The aim was to identify the biaxial strain in the (111) plane at which MgCu2 (cubic Laves) has a volume per atom of 13.545 Å³, within 0.020 Å³. To this end, PBEsol calculations were carried out with VASP. Runs can be performed only at the settings -2.25, -1.5, -0.75 and 0 %, and no intermediate values are accessible.

At 0 %, a value of 13.938 Å³ was obtained. The value obtained so far was too high. Since stretching a crystal usually gives it more volume, the search moved to −0.75 %, which gave 13.807 Å³.

The target is reached at about −2.25 % according to a straight line through the last two results. At −2.25 %, the closest available setting, 13.538 Å³ was found. This result agrees with the target within the tolerance, so that no further runs were required.